The task is to determine the biaxial strain in the (11-20) plane that brings the mean nearest-neighbour distance of Al2AsP (P3m1) to 2.412 Å ± 0.003 Å, by calculations with r2SCAN in GPAW 26.7.0. Results can be obtained at -2.4, -1.2, 0, +1.2 and +2.4 %, but not at intermediate settings.

Run one is made at +2.4 % and gives 2.425 Å.

It is established that stretching a crystal usually moves its atoms apart. With the value so far too high, the search continues at 0 %. The result is 2.399 Å.

A linear estimate from the last two results puts the target near +1.2 %. The closest setting available, +1.2 %, gives 2.413 Å.

The result of 2.413 Å at +1.2 % lies within the tolerance. The search ends after three runs.

The table gives every run in order of execution.

```
strain (%)  mean nearest-neighbour distance (Å)
2.4                                       2.425
0                                         2.399
1.2                                       2.413
```